# Searching among crystals that contain magnesium for a particular effective electron mass

I had 10 crystals that contain magnesium and wanted one with an effective electron mass of 0.291 mₑ, give or take 0.006 mₑ. Using PBEsol in FLEUR, I calculated the effective electron mass for one candidate after another. The atomic positions and cells had been relaxed with PBE before I ran these calculations.

For each candidate, the band gap is known from earlier calculations. Here are the values.

\begin{tabular}{lrr}
\hline
candidate & structure & band gap (eV) \\
\hline
SrMg2As2 & P-3m1 & 1.291 \\
MgZnO2 & R-3m & 2.340 \\
SrMg2P2 & P-3m1 & 1.373 \\
Mg3Zn2O5 & R-3m & 2.184 \\
SrMg2Sb2 & P-3m1 & 0.952 \\
SrMg2Bi2 & P-3m1 & 0.364 \\
MgTlH3 & cubic perovskite & 0.718 \\
MgZnF4 & Cmmm & 4.727 \\
CsRbMg2Cl6 & P-6m2 & 4.820 \\
Mg2ZnO3 & P-3m1 & 2.835 \\
\hline
\end{tabular}

To pick the next candidate, I leaned on a pattern seen in earlier results for crystals that contain magnesium: where the band gap is larger, the effective electron mass is mostly larger as well.

First up is CsRbMg2Cl6, with an effective electron mass of 0.384 mₑ. The result is above the target, so I picked Mg2ZnO3, whose band gap is smaller at 2.835 eV. It gives 0.294 mₑ. So this is the crystal the search was meant to find.